The pressure at which the lattice parameter a of MnBi (NiAs type) equals 4.220 Å within 0.006 Å is sought. Calculations are carried out with MACE-MPA-0 in MACE 0.3.16. Only the settings 0, 1.5, 3, 4.5 and 6 GPa are available for runs.

The first run is made at 4.5 GPa and gives 4.193 Å.

So far the result is too low. It is known that pressure usually shortens the lattice parameters. The search is therefore moved to 1.5 GPa, and 4.250 Å is obtained.

A straight line through the last two runs reaches the target at about 3.1 GPa. The nearest available setting, 3 GPa, is used next and gives 4.220 Å.

This is within the tolerance around the target of 4.220 Å, and the search is ended after three runs.